**Matching a target effective hole mass within crystals of three elements**

We screened 11 crystals of three elements for an effective hole mass of 2.69 mₑ, within 0.05 mₑ, by calculating one candidate at a time with r2SCAN+D3(BJ) in VASP. The following table lists the candidates together with their band gap, taken from earlier calculations.

```
candidate          band gap (eV)
WMo2Se6 (Cm)                1.03
BiSI (Pnma)                 2.13
MgAl2O4 (spinel)            6.32
Mo5Te2Se8 (Cm)              0.96
BiSbTe3 (P2/m)              0.47
InSbSe3 (R3m)               0.66
BiSbSe3 (R3m)               0.38
Ge3Bi2O9 (P6_3/m)           3.60
MgGeAs2 (Pna2_1)            1.30
ZrSn3S8 (C2/m)              0.85
Al2PN (P-6m2)               1.04
```

Among crystals of three elements, a larger band gap had mostly gone with a larger effective hole mass in earlier results, and this was used to select the next candidate.

The search started with MgGeAs2 and obtained 0.25 mₑ.

The result fell short of the target, so a candidate with a larger band gap was calculated next. For Ge3Bi2O9, with 3.60 eV, the result was 1.47 mₑ.

A linear estimate based on the last two results gave a band gap of about 5.90 eV. The candidate MgAl2O4, with 6.32 eV, was closest and resulted in 2.66 mₑ.

This crystal was accordingly the one sought, and no further candidates were examined after three runs.